At which strain along [100] under uniaxial stress does the mean nearest-neighbour distance of ZrTi7N4 (Amm2) reach 2.0032 Å, within 0.0007 Å? We answer this with GFN1-xTB calculations in tblite. The accessible settings are restricted to 0, +0.8, +1.6 and +2.4 %.

A first calculation at 0 % returns 2.0122 Å. The opening run at the edge of the range produced a value that is too high. With one side excluded, the search continues at +1.6 %, which yields 2.0030 Å. This lies within the tolerance, and the search ends after two runs.